Our aim is a volume per atom of 11.254 Å³ for GaN (wurtzite), within 0.040 Å³, by choosing the pressure. We find the right setting through Stillinger-Weber calculations done with LAMMPS. For this question, results are available only for 0, 4, 8 and 16 GPa.

Our starting point is 0 GPa. There the result is 11.484 Å³.

We know that pressure lowers the volume per atom. With the current value too high, this points to 4 GPa as the next setting, and the run there gives 11.267 Å³.

Since this falls within the tolerance, the search ends after two runs.